# Finding a crystal of the desired defect formation energy among scandium vacancies

In this section, 12 scandium vacancies were searched for one with a defect formation energy of 2.00 eV to within 0.50 eV. The runs were made one after another with r2SCAN in VASP 6.6.1.

Values of the outward shift of the neighbours, known for each candidate from earlier work, are given in the table below.

```json
[
  {"candidate": "ScAlN2", "crystal structure": "Cm", "defect": "Sc vacancy (site 3 of 3), cell of 35 atoms", "mean outward shift of neighbours (Å)": 0.11},
  {"candidate": "Sc2CdO4", "crystal structure": "spinel", "defect": "Sc vacancy, cell of 27 atoms", "mean outward shift of neighbours (Å)": 0.25},
  {"candidate": "ScGaN2", "crystal structure": "R-3m", "defect": "Sc vacancy, cell of 27 atoms", "mean outward shift of neighbours (Å)": 0.10},
  {"candidate": "ScCd3", "crystal structure": "P6_3/mmc", "defect": "Sc vacancy, cell of 23 atoms", "mean outward shift of neighbours (Å)": -0.07},
  {"candidate": "ScInO3", "crystal structure": "R-3", "defect": "Sc vacancy, cell of 39 atoms", "mean outward shift of neighbours (Å)": 0.22},
  {"candidate": "ScAg", "crystal structure": "CsCl type", "defect": "Sc vacancy, cell of 31 atoms", "mean outward shift of neighbours (Å)": 0.09},
  {"candidate": "ScBiSO2", "crystal structure": "P-6m2", "defect": "Sc vacancy, cell of 29 atoms", "mean outward shift of neighbours (Å)": 0.38},
  {"candidate": "Sc3AlIn2N6", "crystal structure": "P4mm", "defect": "Sc vacancy (site 2 of 3), cell of 47 atoms", "mean outward shift of neighbours (Å)": 0.15},
  {"candidate": "Sc2BC2", "crystal structure": "I4/mmm", "defect": "Sc vacancy, cell of 24 atoms", "mean outward shift of neighbours (Å)": 0.15},
  {"candidate": "ScInN2", "crystal structure": "C2/m", "defect": "Sc vacancy (site 1 of 2), cell of 23 atoms", "mean outward shift of neighbours (Å)": 0.15},
  {"candidate": "YSc3Al2N6", "crystal structure": "P3m1", "defect": "Sc vacancy (site 2 of 3), cell of 47 atoms", "mean outward shift of neighbours (Å)": 0.10},
  {"candidate": "ScAl2BiO6", "crystal structure": "R3", "defect": "Sc vacancy, cell of 39 atoms", "mean outward shift of neighbours (Å)": 0.23}
]
```

In choosing among the candidates, use was made of earlier results for scandium vacancies: those with a larger outward shift of the neighbours had mostly shown a higher defect formation energy.

1. Starting with the Sc vacancy in Sc2BC2, the calculation gave 4.92 eV.
2. Too high a value led to the Sc vacancy in ScAg, whose outward shift of the neighbours of 0.09 Å was smaller. The calculation gave 2.09 eV.

It was thus the crystal that had been looked for, with a result matching the target of 2.00 eV.